I ask which of 13 crystals that contain selenium has a band gap of 0.634 eV, within 0.100 eV, and calculate the band gap for one candidate at a time with r2SCAN in the unnamed code.

For every candidate I already have the mean atomic mass, as the following table shows.

\begin{tabular}{lrr}
\hline
candidate & structure & mean atomic mass (u) \\
\hline
Zn2Cd2TeSe2S & P3m1 & 84 \\
Mg2Zn3SeS4 & R3m & 45 \\
Cu4SeO & P-43m & 58 \\
MgCu2SiSe2S2 & Fmm2 & 50 \\
Mg2SeS & P3m1 & 40 \\
Zr2HfTiSe8 & I-42m & 87 \\
MgInAgSe3 & Cm & 81 \\
GeSe & rock salt & 76 \\
Pb2TeSe & P4/mmm & 155 \\
Zn2SeS & C2/m & 60 \\
HgPb3Se4 & P-43m & 142 \\
Zn4TeSe2S & Pmm2 & 72 \\
ZnAlPSe & R3m & 51 \\
\hline
\end{tabular}

Earlier results for crystals that contain selenium show that those with a higher mean atomic mass mostly have a smaller band gap, and I use this to guide the choice.

1. For Zn4TeSe2S, the first candidate, the result is 1.483 eV.
2. That is too high, so I turn to a crystal with a higher mean atomic mass: Zr2HfTiSe8, whose mean atomic mass is 87 u. It gives 0.567 eV.

This crystal fits 0.634 eV, and it ends the search after two runs.